## Biaxial strain in the (001) plane as a means of setting the minimum direct gap of Ba2ZrTiO6 (Pmm2)

For Ba2ZrTiO6 (Pmm2), the question is which biaxial strain in the (001) plane brings the minimum direct gap to 3.1 eV, within 0.1 eV. This is answered by calculations with PBE in CP2K. The geometries were taken from a preceding relaxation with PBEsol. Runs are limited to -3, -2, -1 and 0 %, and no intermediate settings are available.

Starting at 0 %, we obtain 2.7 eV.

A value that is too low at the outermost setting leaves only one direction for the search. The next run therefore used -1 %, and the value obtained was 2.8 eV.

The change was in the right direction but too small, so we move further to -3 % and obtain 3.1 eV.

This lies within the tolerance, and the search is complete after three runs in total.